The Debye temperature of crystals that contain gallium: a screening for a target value

Among 10 crystals that contain gallium, the aim is to find one with a Debye temperature of 161.51 K, within 10.00 K. The Debye temperature is calculated with SevenNet-l3i5+D3(BJ) in SevenNet, one candidate at a time.

For each candidate, earlier calculations provide the mean nearest-neighbour distance. They are summarised below.

```json
[
  {"candidate": "GaAlN2 (P3m1)", "mean nearest-neighbour distance (Å)": 1.9091},
  {"candidate": "LuAlGa2S6 (R3)", "mean nearest-neighbour distance (Å)": 2.4082},
  {"candidate": "GaAlAs2 (P3m1)", "mean nearest-neighbour distance (Å)": 2.4531},
  {"candidate": "GaIn5SbAs5 (Cm)", "mean nearest-neighbour distance (Å)": 2.6047},
  {"candidate": "Al4GaP5 (I-4)", "mean nearest-neighbour distance (Å)": 2.3550},
  {"candidate": "AgGaS2 (I-42d)", "mean nearest-neighbour distance (Å)": 2.3508},
  {"candidate": "GaCu2BSe4 (I-4)", "mean nearest-neighbour distance (Å)": 2.2001},
  {"candidate": "GaInSb2 (P3m1)", "mean nearest-neighbour distance (Å)": 2.7027},
  {"candidate": "Ga4SbAs2P (Amm2)", "mean nearest-neighbour distance (Å)": 2.4252},
  {"candidate": "GaAlP2 (P3m1)", "mean nearest-neighbour distance (Å)": 2.3550}
]
```

Earlier results for crystals that contain gallium show that the mean nearest-neighbour distance and the Debye temperature mostly move in opposite directions. This trend guides the choice of candidates.

1. The calculation begins with GaAlP2 and yields 430.62 K.
2. The value exceeds the target, so the search moves to a larger mean nearest-neighbour distance. The next candidate, GaInSb2, has 2.7027 Å. It yields 164.28 K.

With this result the sought crystal is found. The search is complete.